The question is which of 8 crystals of three elements has a band gap of 2.655 eV, within 0.070 eV. The band gap is calculated for one candidate at a time with G0W0@PBE in VASP. Before these calculations, all structures were relaxed with PBEsol. Each candidate's mean atomic mass is already available and appears in the table below.

| candidate | structure | mean atomic mass (u) |
|---|---|---|
| Al2GaP3 | I-4m2 | 36.1 |
| ZnHgS2 | P6_3mc | 82.5 |
| GaAgO2 | P6_3/mmc | 52.4 |
| TaNb3N4 | C2 | 64.5 |
| CsGeBr3 | R3m | 89.1 |
| K3BrO | Pm-3m | 42.6 |
| ZnSiN2 | R-3m | 30.4 |
| BaAg2Se2 | P-3m1 | 102.2 |

Earlier results for crystals of three elements show that those with a higher mean atomic mass mostly have a smaller band gap. This guides the choice of the next candidate.

I start with ZnHgS2, which gives 1.003 eV.

The result is below the target. I turn to a crystal with a lower mean atomic mass, Al2GaP3 (36.1 u), which gives 2.243 eV.

That is too low, so the next candidate should have a lower mean atomic mass: ZnSiN2, with 30.4 u. It gives 3.408 eV.

Summary after three runs: the search found no crystal. With 2.655 eV as the target, the search rule and the results in hand place the wanted mean atomic mass between 30.4 u and 36.1 u, and no remaining candidate has a value there. The closest result was 2.243 eV, for Al2GaP3.